# The density of crystals that contain oxygen and a search for a target value

Which of 9 crystals that contain oxygen has a density of 4.2 g/cm³, within 0.2 g/cm³? Calculations in the unnamed code with r2SCAN+SOC answer this, one candidate after another. The table below lists the mean atomic mass of each candidate. These values are already known.

```
candidate  structure  mean atomic mass (u)
ZrHf3O8        P-4m2                  62.9
WO3             Pbcn                  58.0
Ta2O5           C2/m                  63.1
MoPbO4        I4_1/a                  61.2
TiO2            Pbca                  26.6
LaTaO4          Pbca                  64.0
BaCaTi2O6      Fm-3m                  36.9
ZrO2            Pbca                  41.1
HfO2            Pbca                  70.2
```

For crystals that contain oxygen, earlier results link mean atomic mass and density. When the mean atomic mass is higher, the density is mostly higher as well. This guides the search.

1. The first candidate is ZrO2. Its density comes out at 5.1 g/cm³.
2. This is above the target. A lower mean atomic mass should help. BaCaTi2O6 has a mean atomic mass of 36.9 u, and its result is 5.1 g/cm³.
3. The value lies above the target. So the next candidate should have a lower mean atomic mass. We take TiO2, whose mean atomic mass is 26.6 u. The result is 4.1 g/cm³.

This value is close enough to 4.2 g/cm³. The search is complete after three runs.